The search covers 10 crystals that contain tungsten, looking for a formation energy of -1.9857 eV/atom with a tolerance of 0.0800 eV/atom. Each candidate is calculated separately with SCAN in VASP. Each candidate comes with a known mean atomic mass, listed here.

| candidate | mean atomic mass (u) |
|---|---|
| Hf2WMoSi8 (Cmm2) | 71.79 |
| VWSi2 (Pmmm) | 72.74 |
| WMoSi2Ge2 (Cm) | 80.20 |
| Ti2W3N5 (P-6m2) | 71.73 |
| WSe3 (P-42_1m) | 105.19 |
| CoW (WC type) | 121.39 |
| TiWSi4 (Amm2) | 57.34 |
| WP (WC type) | 107.41 |
| In6WO12 (R-3) | 56.04 |
| WO3 (P-42_1m) | 57.96 |

Among crystals that contain tungsten, a higher mean atomic mass mostly goes with a higher formation energy, according to earlier results. The search uses this trend to pick the next candidate.

Calculation starts with VWSi2, whose formation energy comes out at -0.0570 eV/atom. A value that is too high calls for a lower mean atomic mass, so In6WO12, whose mean atomic mass is 56.04 u, is calculated next, giving -1.9485 eV/atom. The search therefore ends here, with this crystal as the one sought.